### Setting the pressure to match a wanted lattice parameter a for TiTaW2N4 (P3m1)

At what pressure does TiTaW2N4 (P3m1) reach a lattice parameter a of 3.0065 Å, to within 0.0020 Å? To find out, we run PET-OMAD-S calculations in UPET at several settings. The set of settings that can be run is fixed to 0, 1.5, 3, 4.5 and 6 GPa.

To begin, we calculate at 0 GPa. The result is 3.0355 Å. The result so far is too high. Since pressure usually shortens the lattice parameters, the next run moves to 3 GPa, which gives 3.0190 Å.

Still short of the target after a step in the right direction. At 6 GPa, further along, the value is 3.0037 Å. The target lies between the results at 3 GPa and 6 GPa, so we try 4.5 GPa, which sits between them. It gives 3.0113 Å. This search finishes without a setting inside the tolerance. The target of 3.0065 Å sits between the results of the neighbouring settings 4.5 GPa and 6 GPa. The better of the two is 6 GPa, giving 3.0037 Å, and a straight line between them meets the target at roughly 5.4 GPa.